Matching a target ionisation energy within a set of films that contain aluminium

The aim of this numerical experiment is to find, among 9 films that contain aluminium, one whose ionisation energy is 6.392 eV within 0.050 eV. The ionisation energy is calculated with HSE06 in VASP, one candidate at a time. The structures used here were not relaxed in the present calculations but had previously been relaxed with PBE.

Values of the band gap from earlier calculations are available for all candidates and are listed below.

```
candidate           crystal structure                    film  band gap (eV)
AlInSbAs(11-20)                   R3m                   4.4 Å          2.136
Al2AsP(100)                     P-4m2                   6.0 Å          0.968
AlGaPN(11-20)                    P3m1                   5.3 Å          1.911
Al2O3(0001)                      R-3c                   6.6 Å          6.532
Al5B5Sb2As8(11-20)                  –  9 Å, Sb at the surface          1.027
Al3SbAs2(100)                   I-4m2                   4.2 Å          2.131
AlSb(110)                 zinc blende                   4.4 Å          2.083
ZnAlInS4(11-20)                   R3m                   9.9 Å          2.288
Al2CS(11-20)                      R3m                   8.6 Å          1.333
```

For films that contain aluminium, earlier results indicate that a larger band gap mostly comes with a higher ionisation energy, so the next candidate is picked accordingly.

For AlSb(110), with which the search opens, the result is 5.599 eV. This is too low, so the next candidate should have a larger band gap. We choose ZnAlInS4(11-20), whose band gap is 2.288 eV, and obtain 6.383 eV. That agrees with the target of 6.392 eV closely enough, so this is the crystal in question, and the search stops.